**Selecting among crystals that contain cadmium by density**

The aim is to find which of 13 crystals that contain cadmium has a density of 5.7 g/cm³, to within 0.1 g/cm³. The density is calculated with MS-PBEl in VASP, one candidate at a time.

The mean atomic mass of each candidate is already known and is listed below.

```
candidate           mean atomic mass (u)
CdTe (zinc blende)                   120
Cd2TeSe (P-4m2)                      108
Cd4Ge3SnAs8 (C2)                      87
ZnCd3Se4 (P-43m)                      90
Mg3Cd5Si4 (P-43m)                     62
ZnCd3S4 (P-43m)                       66
Cd4GeSn3As8 (C2)                      92
MnCdTe2 (P-4m2)                      106
Mg7CdSi4 (P-43m)                      33
MgCdS2 (P4/mmm)                       50
Cd2GeSnAs4 (I-4)                      89
CdGeAs2 (I-42d)                       84
CdSnS2 (P4/mmm)                       74
```

The choice is guided by earlier results for crystals that contain cadmium: within that group, those with a higher mean atomic mass mostly show a higher density.

The first candidate is ZnCd3Se4, with a density of 5.4 g/cm³. Too low, so the search moves to a higher mean atomic mass. Cd4GeSn3As8, at 92 u, yields 5.5 g/cm³. The value is too low. A crystal with a higher mean atomic mass is taken next, MnCdTe2 (106 u), and gives 5.2 g/cm³. The value for MnCdTe2 departs from the target, contrary to expectation from its mean atomic mass. Other factors play a part, and the search proceeds. Since the result falls short of the target, CdTe is chosen next for its higher mean atomic mass of 120 u. Its value is 5.6 g/cm³. Being within the tolerance, this crystal satisfies the search, and no further candidates are examined.